Which pressure gives Y2TeSe2 (I-4m2) a lattice parameter a of 4.1761 Å within 0.0090 Å? Runs with PET-MAD-S 1.6+D3(BJ) in UPET answer this. Runs are possible only at 0, 2, 4 and 6 GPa.

First run at 0 GPa gives 4.3566 Å. The value so far is too high. Since pressure usually shortens the lattice parameters, the next setting is 2 GPa, which gives 4.2865 Å. A straight line through the last two results points to about 5.1 GPa. The nearest setting, 6 GPa, gives 4.1752 Å. The search is complete after three runs, as this result lies within tolerance.